### Finding the biaxial strain in the (11-20) plane that gives NbAu2 (P6/mmm) a target density

We look for the biaxial strain in the (11-20) plane at which NbAu2 (P6/mmm) has a density of 16.053 g/cm³, within 0.050 g/cm³, and run PBEsol calculations in Quantum ESPRESSO to find it. Runs exist only at the following settings: -4.5, -3, -1.5 and 0 %.

The search begins at −1.5 %, which gives 16.331 g/cm³.

The current value is too high, and stretching a crystal usually lowers its density. The search therefore continues with 0 %, where it finds 16.035 g/cm³.

This value falls within the tolerance of the target, so the search ends here after two runs.

Interpolating the results, we estimate that exactly 16.053 g/cm³ occurs at about −0.09 %.